# Cd3BiAs2N (P-6m2): lattice parameter a against pressure

Calculations with PBE in SIESTA are used to find a suitable pressure for Cd3BiAs2N (P-6m2). The target is a lattice parameter a of 4.2859 Å. The tolerance is 0.0070 Å. The available settings are limited to 0, 1.5, 3, 4.5 and 6 GPa.

Run one uses 0 GPa. It yields 4.4326 Å.

The value so far is too high. Since pressure usually shortens the lattice parameters, the next setting is taken from the side this points to. That setting is 3 GPa. It gives 4.3530 Å.

A linear estimate from the last two runs puts the target near 5.5 GPa. The closest setting that can be used is 6 GPa. It gives 4.2900 Å.

This meets the tolerance. The workflow ends the search.